**Progress on adjusting biaxial strain in the (010) plane to bring the minimum direct gap of AlAgO2 (Pna2_1) to a target value**

We want to find the biaxial strain in the (010) plane at which the minimum direct gap of AlAgO2 (Pna2_1) comes to 0.837 eV, to within 0.010 eV, using PBEsol calculations in GPAW 26.7.0. The setup allows runs at -2.4, -1.2, 0, +1.2 and +2.4 % only, and nothing in between.

Our first calculation was done at 0 %. It gives 0.936 eV. That is too high, and one run does not tell us which way to go, so we made a second run at +1.2 %. It gives 0.886 eV. The last two runs define a straight line that crosses the target at about +2.4 %. At +2.4 %, the closest setting we can use, the result is 0.841 eV. That result falls inside the tolerance, and the search ends after three runs.